Calculations with PBE in Quantum ESPRESSO 7.5 are used to determine the shear strain between [1-100] and [0001] at which ScAlN2 (P-3m1) reaches a minimum direct gap of 1.30 eV, allowing a deviation of 0.01 eV. The crystal structures used in these calculations had previously been relaxed with PBEsol. Calculations are available only at 0, +1.8, +3.6 and +5.4 %, so the answer can be given only in terms of these settings.

Starting at 0 %, the first run returns 1.36 eV.

With the first run at one end of the range producing a value that was too high, only settings lying on one side were left to examine. Of these, +1.8 % came next, and the result was 1.33 eV.

The last two runs, joined by a straight line, suggest that the target lies at about +3.6 %. The next run therefore uses +3.6 %, the nearest setting available, and gives 1.30 eV.

The result is thus within the tolerance, which concludes the search after three runs.